Finding the share of Ti replaced by Hf that gives TiTe (WC type) a chosen density of states near the Fermi level

The question is which share of Ti replaced by Hf gives TiTe (WC type) a density of states near the Fermi level of 0.276 states/eV per atom, with a tolerance of 0.020 states/eV per atom. Runs with PBEsol in the unnamed code settle it. The calculations cover only the settings 0, 50, 83.3 and 100 %.

A first calculation at 0 % returns 0.520 states/eV per atom.

With the first run at the outermost setting and its value too high, all remaining settings lie on a single side. The calculation therefore continues with 50 %, which yields 0.372 states/eV per atom.

The last two runs, joined by a straight line, point to roughly 82 %. We choose 83.3 %, the nearest available setting, and find 0.263 states/eV per atom.

This lies within the tolerance, and the search ends after three runs.